The question is at which biaxial strain in the (001) plane the volume per atom of TiRu5W4 (P4/mmm) reaches 14.92 Å³, within 0.03 Å³. I answered it with calculations using PET-MAD-S 1.6 in UPET 0.3.1. Keep in mind that calculations could only be done for 0, +0.8, +1.6 and +2.4 %.

I began at 0 % and got 14.71 Å³. The value so far is too low. Since stretching a crystal usually gives it more volume, the next setting to try is +0.8 %, which gave 14.84 Å³. Based on a straight line through the previous two runs, about +1.29 % should do it. Running at +1.6 %, the nearest option, gives 14.97 Å³. In the end no available setting works. The target, 14.92 Å³, lies between the results of the neighbouring settings +0.8 % and +1.6 %, and both fall outside the tolerance. +1.6 % is closest, at 14.97 Å³, and a straight-line estimate between the two puts the target near +1.29 %.

The full list of runs, kept in the order they were carried out, is below.

| strain (%) | volume per atom (Å³) |
|---|---|
| 0 | 14.71 |
| 0.8 | 14.84 |
| 1.6 | 14.97 |